**Finding the thickness of a film with (100) faces at which PdPt (C2/m) attains a chosen density of states near the Fermi level**

The aim here is to find at which thickness of a film with (100) faces the density of states near the Fermi level of PdPt (C2/m) comes to 2.17 states/eV per atom, within 0.01 states/eV per atom. I answer this with PBE calculations in Quantum ESPRESSO. Calculations can be carried out only at the following settings: 4.6, 9.1, 13.7 and 18.2 Å.

My first run used 4.6 Å and gave a value of 2.22 states/eV per atom. Starting from an extreme setting gave a value that was too high. With every remaining setting on one side, 9.1 Å was tried next, and the result was 2.17 states/eV per atom. This is close enough to 2.17 states/eV per atom to fall within the tolerance, so no further runs were needed.